The task is to find a crystal with an effective electron mass of 0.25 mₑ, within 0.04 mₑ, among 10 crystals that contain niobium. Calculations run one by one with PBEsol in VASP.

Earlier calculations give the band gap for every candidate. These values are listed here.

| candidate | band gap (eV) |
|---|---|
| ScNbPb2O6 (Fm-3m) | 2.517 |
| BaNaTiNbO6 (F-43m) | 1.654 |
| CsNb2BiO7 (P4/mmm) | 1.556 |
| Cs2NbSbO6 (Fm-3m) | 1.313 |
| Li2NbPO6 (R3) | 3.262 |
| Ta3NbN4O4 (Cm) | 2.004 |
| CaLiNbPbO6 (F-43m) | 2.055 |
| NaNb2HO6 (R3) | 2.844 |
| NbAlO4 (P2/c) | 3.223 |
| Nb4Co4Si3Ge (P-43m) | 0.843 |

The search relies on earlier results for crystals that contain niobium. In these, the effective electron mass is mostly larger where the band gap is larger.

1. Starting candidate: BaNaTiNbO6, with 0.47 mₑ.
2. Too high. So the next pick has a smaller band gap. Cs2NbSbO6, with 1.313 eV, gives 0.33 mₑ.
3. By a straight line through the last two points, the target lies at a band gap of about 1.118 eV. The next pick is Nb4Co4Si3Ge (0.843 eV), which gives 0.22 mₑ.

This crystal fits. The search is complete after three runs.